# Screening crystals that contain indium for a set value of density of states near the Fermi level

Among 13 crystals that contain indium, one is sought whose density of states near the Fermi level equals 0.37 states/eV per atom to within 0.01 states/eV per atom. Candidates are calculated one by one with PBE+D3 in VASP. The geometries come from an earlier relaxation with PBEsol.

The candidates and their known mean atomic masses are listed here.

| candidate | structure | mean atomic mass (u) |
|---|---|---|
| In2BiF | P4/nmm | 114.40 |
| InCu3O2 | R-3m | 56.24 |
| In2AuSb3 | Imm2 | 131.98 |
| InCuAg2 | I-4m2 | 98.53 |
| GaInSbAs | P3m1 | 95.31 |
| InCd | Pmmn | 113.61 |
| In2BSb3 | Imm2 | 100.95 |
| In3Ag3SnSb | Pmm2 | 113.57 |
| In2PF | P4/nmm | 69.90 |
| In3BAs4 | R3m | 81.87 |
| GaIn2AsN2 | Imm2 | 67.05 |
| InAuSn | R-3m | 143.50 |
| InCd | P4/nmm | 113.61 |

In earlier results for crystals that contain indium, the mean atomic mass and the density of states near the Fermi level mostly rise together: a higher mean atomic mass comes with a higher density of states near the Fermi level. The search uses this. Starting with GaInSbAs, the result is 0.10 states/eV per atom. The value lies below the target. Next comes InAuSn, which has a higher mean atomic mass, namely 143.50 u, and gives 0.36 states/eV per atom. The search is complete. This crystal is the one that was looked for.